The candidates are 11 crystals of space group P3m1, and the target is a minimum optical phonon frequency of 109 cm⁻¹, within 3 cm⁻¹. Calculations with PBE in CP2K 2026.2 treat them one at a time.

The table gives the known mean atomic mass of every candidate.

```
candidate  mean atomic mass (u)
AlIn2AsP2                 65.58
WMoN2                     76.95
SrHfS3                    72.46
GaAlN2                    31.18
LaScO3                    46.37
YInO3                     50.34
CaHfS3                    62.95
CdPbTe2                  143.70
InB2PN2                   32.57
GaInN2                    53.14
BaHfS3                    82.40
```

Earlier results for crystals of space group P3m1 show that those with a higher mean atomic mass mostly have a lower minimum optical phonon frequency, and this guides the choice of candidates.

InB2PN2 comes first and gives 120 cm⁻¹.

With the result above the target, the search moves to a higher mean atomic mass and takes LaScO3 (46.37 u), which gives 123 cm⁻¹.

With LaScO3, the result moved the wrong way, a sign that the mean atomic mass does not determine everything. The search proceeds nonetheless. Since the result exceeds the target, the next choice is GaInN2, whose mean atomic mass of 53.14 u is higher. It yields 108 cm⁻¹.

This is the crystal sought, and the search ends.